For In (I4/mmm), the volume per atom should reach 17.7 Å³, give or take 0.4 Å³. The setting varied is the share of In replaced by Ga, and each run uses PBEsol in the unnamed code. Runs are available only at the following settings: 0, 37.5, 50, 87.5 and 100 %.

Starting at 50 %, the calculation gives 21.7 Å³. The value is above the target, and a single run cannot tell the direction. A second run at 0 % gives 25.5 Å³. The result got further from the target, so the next try is at 100 %, on the other side, with a result of 17.7 Å³. The result lies within the tolerance, and the search is finished.

All runs from this section are collected below, in the order in which they were made.

| share replaced (%) | volume per atom (Å³) |
|---|---|
| 50 | 21.7 |
| 0 | 25.5 |
| 100 | 17.7 |